# Screening crystals that contain lead by minimum direct gap

Aim: among 9 crystals that contain lead, find one with a minimum direct gap of 1.59 eV, within 0.10 eV. Candidates are calculated one by one with GLLB-SC in GPAW 26.7.0. The structures had been relaxed beforehand with PBE. The table lists the mean atomic mass of each candidate, which is already known.

| candidate | structure | mean atomic mass (u) |
|---|---|---|
| ZnPbS2 | R3m | 84 |
| MgPb4Se2S3 | Cm | 111 |
| CdPbS2 | P3m1 | 96 |
| SrTi2PbO6 | P4/mmm | 49 |
| Pb6SeS5 | C2/m | 124 |
| SiGePb2C4 | P3m1 | 70 |
| BaTi2PbO6 | P4/mmm | 54 |
| CaTi2PbO6 | P4/mmm | 44 |
| SnPbCl4 | R-3m | 78 |

Earlier results suggest a rule for crystals that contain lead. Those with a higher mean atomic mass mostly show a smaller minimum direct gap, and the next candidate is picked accordingly. The first candidate is SiGePb2C4, with a minimum direct gap of 0.46 eV. The result falls short. Choosing a lower mean atomic mass leads to CaTi2PbO6 (44 u), which gives 3.86 eV. A straight line through the last two results puts the target at a mean atomic mass of about 61 u. Of those left, BaTi2PbO6 comes nearest (54 u) and gives 3.58 eV. The search has come to an end with no match for 1.59 eV. Judging by the results and the rule behind the search, the mean atomic mass ought to be between 54 u and 70 u. None of the untried candidates sits in that band. Of those tried, SiGePb2C4 was nearest, with 0.46 eV.